## Selecting among crystals of space group I-4m2 by Young's modulus

Target: a Young's modulus of 106.7 GPa, within 7.0 GPa, among 11 crystals of space group I-4m2. Each candidate is calculated with PBEsol in the unnamed code, one after the other.

For each candidate, the mean nearest-neighbour distance is already known from earlier calculations:

| candidate | mean nearest-neighbour distance (Å) |
|---|---|
| ZnGaCuIr | 2.6328 |
| LuTaSi2O8 | 1.7146 |
| SiGe9 | 2.4407 |
| Zr2HfAlN4 | 2.1340 |
| CaCoNiSn2 | 2.6519 |
| AlGa2In2P5 | 2.4051 |
| Zn3Be2SeS4 | 2.2322 |
| HfTiSi2S8 | 2.1936 |
| AlGa2In2As5 | 2.4977 |
| AlGa2In2N5 | 1.9840 |
| HfPdRuSi2 | 2.4552 |

Earlier results for crystals of space group I-4m2 show that those with a larger mean nearest-neighbour distance mostly have a lower Young's modulus. The search uses this to choose the next candidate. The first candidate is AlGa2In2N5, with a Young's modulus of 208.1 GPa. The result lies above the target. Next is Zn3Be2SeS4, whose mean nearest-neighbour distance of 2.2322 Å is larger, and the calculation gives 108.5 GPa. The search ends with Zn3Be2SeS4, whose result of 108.5 GPa meets the target.